### Search over biaxial strain in the (001) plane for a given density in Th3Tl5 (Cmcm)

The aim is to find the biaxial strain in the (001) plane at which the density of Th3Tl5 (Cmcm) comes to 12.584 g/cm³, within 0.010 g/cm³, using r2SCAN calculations in the unnamed code. The accessible settings are limited to -0.5, 0, +0.5 and +1 %, and no intermediate values can be run.

Starting at 0 %, the result is 12.517 g/cm³.
It is known that stretching a crystal usually lowers its density. With the current value too low, the search moves to -0.5 %, and the run returns 12.590 g/cm³.
The search is complete, since this value is within the tolerance.
Between the runs, interpolation puts the point of exactly 12.584 g/cm³ at about -0.459 %.